At which strain along [0001] under uniaxial stress does the volume per atom of SiC (R3m) come to 10.333 Å³, within 0.020 Å³? This is determined from Tersoff calculations carried out in LAMMPS 22 Jul 2025. The set of settings at which runs are possible is limited to 0, +1.5, +3 and +4.5 %.

A first calculation at 0 % gives 10.085 Å³. The current value is too low. It is known that stretching a crystal usually gives it more volume. The search therefore moves to +3 %, which yields 10.341 Å³. Since this is within the tolerance, the search terminates here, having required two runs.